Shear strain between [001] and [010] needed for a chosen band gap in Zn2SeS (Cm)

At which shear strain between [001] and [010] does the band gap of Zn2SeS (Cm) reach 2.76 eV, within 0.01 eV? Calculations with HSE06@PBE in GPAW are used to find out. Before these calculations, the crystal structures were relaxed with PBEsol. The available settings are limited to 0, +1.8, +3.6 and +5.4 %.

The search opens with a run at 0 %. The result is 2.78 eV.

Run one used an extreme setting, and its value was too high. That leaves settings on one side only, and +3.6 % comes next, giving 2.72 eV.

The last two runs, joined by a straight line, suggest about +1.2 %. At +1.8 %, the nearest setting on offer, the result is 2.76 eV.

That falls within tolerance, which finishes the search in three runs.